**Finding a crystal with a chosen Young's modulus among crystals of space group P-4m2**

Which of these 11 crystals of space group P-4m2 has a Young's modulus of 88 GPa, within 4 GPa? We calculate the Young's modulus for one candidate at a time, using PET-MAD-S 1.6 in UPET 0.3.1.

Earlier calculations give us the mean nearest-neighbour distance of every candidate, listed here:

\begin{tabular}{lr}
\hline
candidate & mean nearest-neighbour distance (Å) \\
\hline
GaInSb2 & 2.7168 \\
Zn2HgSn3P6 & 2.4596 \\
YAlN2 & 2.0288 \\
AlInBi2 & 2.8079 \\
CuAgBr2 & 2.5142 \\
GePb3 & 2.8300 \\
Co2NCl & 1.9357 \\
Si2GeC & 2.0621 \\
SiGe2Pb & 2.5186 \\
NbV5Sn2 & 2.5408 \\
La2CuPdSb4 & 2.9510 \\
\hline
\end{tabular}

We can use a trend seen in earlier results for crystals of space group P-4m2. Those with a larger mean nearest-neighbour distance mostly have a lower Young's modulus, which tells us where to look. The first candidate is CuAgBr2, which gives 10 GPa. Since the result is too low, the next candidate should have a smaller mean nearest-neighbour distance. We take Co2NCl (1.9357 Å) and get 88 GPa. So this is the crystal we were looking for, and the search stops here after two runs.